We searched 9 crystals that contain potassium for one with a volume per atom of 12.72 Å³, to within 1.00 Å³. Candidates were calculated one after the other with r2SCAN in VASP 6.6.1. The table below lists the mean atomic mass of each candidate, which is already known.

```
candidate                 mean atomic mass (u)
KHgSe (C2/m)                               106
K2CO3 (C2/c)                                23
Cs5KS6 (Amm2)                               75
RbKW2O6 (Fm-3m)                             59
KVF3 (cubic perovskite)                     29
CsKGeH6O6 (R3)                              23
Cs2K3AgTeO2 (P-4m2)                         72
KMgH3 (cubic perovskite)                    13
K4ZnAs2 (R-3m)                              53
```

For crystals that contain potassium, earlier results indicate that the volume per atom is mostly larger where the mean atomic mass is higher. The choice of candidates follows this trend.

A first calculation for K4ZnAs2 gives 36.43 Å³.

This is above the target, so we turned to KMgH3, whose mean atomic mass of 13 u is lower. Its result is 12.66 Å³.

With this result, the crystal is identified after two runs.